Take CsCl (CsCl type). We change its pressure until the elastic constant C12 is 29.3 GPa, within 1.0 GPa. The calculations are PBEsol, done in VASP 6.6.1. There are runs at 0, 1.5, 3, 4.5 and 6 GPa. Those are the only settings we can use.

First try: 0 GPa. That gives 9.2 GPa. At the extreme setting used first, the computed value is too low. The remaining settings lie on a single side, and 1.5 GPa is taken next. It gives 16.3 GPa. Draw a straight line through the last two runs. It hits the target at about 4.2 GPa. The nearest setting we can use is 4.5 GPa, and it gives 29.5 GPa. That is close enough to the target. The search took three runs.